The biaxial strain in the (111) plane needed for a chosen volume per atom in Si (diamond)

The question is at which biaxial strain in the (111) plane the volume per atom of Si (diamond) reaches 20.397 Å³, within 0.070 Å³. We answer it with PBEsol calculations in ABINIT 10.8.3. Only -2.4, -1.2, 0, +1.2 and +2.4 % are possible settings for a run here.

The first calculation is at 0 %, and it gives 20.056 Å³. The current value is too low, and stretching a crystal usually gives it more volume. So the next run uses +1.2 %. The result is 20.430 Å³.

This is close enough to 20.397 Å³, within the tolerance. The search ends after two runs. If we interpolate, the exact value 20.397 Å³ falls at roughly +1.09 %.